Which biaxial strain in the (001) plane gives NaBr (rock salt) a minimum direct gap of 6.339 eV, within 0.010 eV? Runs with G0W0@PBE in ABINIT 10.8.3 settle it. Geometries come from an earlier relaxation with PBEsol. The available settings are 0, +1.5, +3 and +4.5 %, and no others.

Starting point: 0 %, giving 6.549 eV. The first run used an end setting of the range and its result was too high, so only settings on one side remain. The next is +3 %, which gives 6.407 eV. A straight line through the last two runs reaches the target near +4.4 %. The nearest available setting is +4.5 %, which gives 6.338 eV. The result is close enough to 6.339 eV, and the search ends here.

The following table gives every run described above, listed in the order of execution.

```json
[
  {"strain (%)": 0, "minimum direct gap (eV)": 6.549},
  {"strain (%)": 3, "minimum direct gap (eV)": 6.407},
  {"strain (%)": 4.5, "minimum direct gap (eV)": 6.338}
]
```